## Screening of crystals that contain copper by Debye temperature

Among 16 crystals that contain copper, a crystal with a Debye temperature of 308 K is sought, within a tolerance of 10 K. Each candidate is calculated in turn, with CHGNet 0.3.0 in the chgnet package. The mean nearest-neighbour distance of each candidate is known from earlier calculations and is listed below.

| candidate | structure | mean nearest-neighbour distance (Å) |
|---|---|---|
| MgCd2CuO4 | R3m | 2.0419 |
| LaHf2CuO6 | P4/mmm | 2.2013 |
| CoCuRh4O8 | F-43m | 2.0324 |
| MgCdCu4O6 | Cm | 1.9811 |
| Sr4MnCuO6 | C2/m | 2.1355 |
| Cu3Pd | Cu3Au type | 2.6254 |
| Ni3Cu2SbO8 | R-3m | 1.9711 |
| NiCu5O8 | R-3m | 1.9400 |
| Al2CuO4 | spinel | 1.9340 |
| ZnCu2GeS4 | I-42m | 2.3009 |
| GaInCu2W4O16 | C2 | 1.9210 |
| CuCl | zinc blende | 2.3384 |
| GaCuW2O8 | P2 | 1.9195 |
| CuAu | P4/mmm | 2.7106 |
| CuCl | wurtzite | 2.3246 |
| NiCuO4 | Imma | 1.8935 |

Among crystals that contain copper, a larger mean nearest-neighbour distance has in earlier results mostly gone with a lower Debye temperature, and the selection is made accordingly.

For MgCd2CuO4, the first candidate, the calculation gave 259 K.

The value lies below the target. The next calculation was for GaInCu2W4O16, which has a smaller mean nearest-neighbour distance (1.9210 Å), and the result was 309 K.

This identifies the crystal in question, and no further candidates were examined.